At which share of Te replaced by Se does the Debye temperature of CdTe (zinc blende) come to 164 K, within 1 K? We run PBEsol calculations in Quantum ESPRESSO to find out. At present the workflow accepts just the settings 0, 25, 50, 75 and 100 %.

We begin with a run at 50 %, which gives 169 K. We are above the target, but one result cannot show the direction. A second run at 25 % gives 164 K. The value is close enough to 164 K, so no further runs follow.